**Adjusting strain along [11-20] under uniaxial stress to set the volume per atom of Mg3Sb2 (P-3m1)**

The question was at which strain along [11-20] under uniaxial stress the volume per atom of Mg3Sb2 (P-3m1) reached 26.03 Å³, within 0.01 Å³. It was answered with r2SCAN calculations in VASP 6.6.1. Runs were available for -1.5, -1, -0.5 and 0 %, and only for these.

The run at 0 % came first and yielded 26.17 Å³. The value so far was too high. Because stretching a crystal usually gives it more volume, the next run used -1 %, which gave 26.08 Å³.

Taking a straight line through the previous two runs, the target lay at about -1.56 %. -1.5 % was the nearest setting available and gave 26.03 Å³. This lay close enough to 26.03 Å³, and the search was ended after three runs.